Fermi velocity of LaS (rock salt) as a function of pressure

Goal: find the pressure at which LaS (rock salt) has a Fermi velocity of 7.234 ×10⁵ m/s, within 0.009 ×10⁵ m/s. We use PBE+D3 calculations in VASP. The data set covers 0, 0.5, 1, 1.5 and 2 GPa and no other settings.

The search begins at 0 GPa, with a result of 7.095 ×10⁵ m/s. The first result, from an end setting, was too low. Settings on one side are all that is left. We try 0.5 GPa next. The result is 7.141 ×10⁵ m/s. A linear estimate from the last two runs gives about 1.51 GPa. We run at the nearest setting, 1.5 GPa, and get 7.228 ×10⁵ m/s. This is close enough to 7.234 ×10⁵ m/s. The search is complete.